## A target mean nearest-neighbour distance among crystals that contain gold

The task is to find, among 13 crystals that contain gold, a crystal whose mean nearest-neighbour distance is 2.293 Å within 0.030 Å. The calculations use PBE+D3(BJ) in VASP 6.6.1. They are done one candidate at a time. The candidates and their known mean atomic mass:

<table>
<tr><th>candidate</th><th>structure</th><th>mean atomic mass (u)</th></tr>
<tr><td>AuO2</td><td>I4_1/amd</td><td>76.32</td></tr>
<tr><td>Au4BrCl3</td><td>Imm2</td><td>121.77</td></tr>
<tr><td>LuAuH2F2</td><td>R3m</td><td>68.66</td></tr>
<tr><td>YAuH2F2</td><td>R3m</td><td>54.31</td></tr>
<tr><td>InAuBr4</td><td>C2/m</td><td>105.23</td></tr>
<tr><td>LiAgAu2I8</td><td>P-1</td><td>127.00</td></tr>
<tr><td>In2AuBi2</td><td>I4mm</td><td>168.91</td></tr>
<tr><td>Ga3Au</td><td>Fm-3m</td><td>101.53</td></tr>
<tr><td>ScAuH4</td><td>Cmmm</td><td>40.99</td></tr>
<tr><td>AlAuBrN</td><td>R3m</td><td>79.47</td></tr>
<tr><td>ScAuO2</td><td>P3m1</td><td>68.48</td></tr>
<tr><td>AuSbP2Se6</td><td>C2</td><td>85.45</td></tr>
<tr><td>Ba2ScAuCl8</td><td>P4mm</td><td>66.68</td></tr>
</table>

The trend holds within crystals that contain gold. Earlier results link a higher mean atomic mass to a larger mean nearest-neighbour distance in most cases. So the mean atomic mass guides the choice. We calculate AlAuBrN first. Its mean nearest-neighbour distance is 2.127 Å. Below the target, so we move to a higher mean atomic mass. Ga3Au (101.53 u) yields 2.844 Å. Linear estimate from the last two results: mean atomic mass about 84.58 u. Closest remaining candidate AuSbP2Se6 (85.45 u) gives 2.304 Å. This crystal is the one sought. The search took three runs.